Crystals that contain hafnium with a prescribed density of states near the Fermi level

Task: find, among 11 crystals that contain hafnium, a crystal whose density of states near the Fermi level is 1.077 states/eV per atom (tolerance 0.030 states/eV per atom). Method: PBEsol+SOC, program: VASP 6.6.1, one candidate per run. The crystal structures had been relaxed with PBEsol beforehand.

The following table lists the mean atomic mass of the candidates, which is known beforehand.

| candidate | structure | mean atomic mass (u) |
|---|---|---|
| Zr2HfC3 | P-3m1 | 66.16 |
| ZrHfSiN3 | I4mm | 56.64 |
| HfGeSnC | P3m1 | 95.46 |
| CsHfSb | P4/nmm | 144.39 |
| ZrHfAlN3 | I4mm | 56.45 |
| ZrHfTiN3 | I4mm | 59.93 |
| HfMo2 | cubic Laves | 123.46 |
| HfFe2 | cubic Laves | 96.73 |
| HfW2 | cubic Laves | 182.06 |
| HfB2 | P6/mmm | 66.70 |
| ZrHfN2 | P6_3/mmc | 74.43 |

Earlier results for crystals that contain hafnium show that those with a higher mean atomic mass mostly have a higher density of states near the Fermi level. This guides the choice of the next candidate. First candidate: HfGeSnC, with 0.479 states/eV per atom. The value is below the target. The next candidate, CsHfSb, has a higher mean atomic mass of 144.39 u and yields 1.061 states/eV per atom. This is the crystal that was looked for. The search took two runs.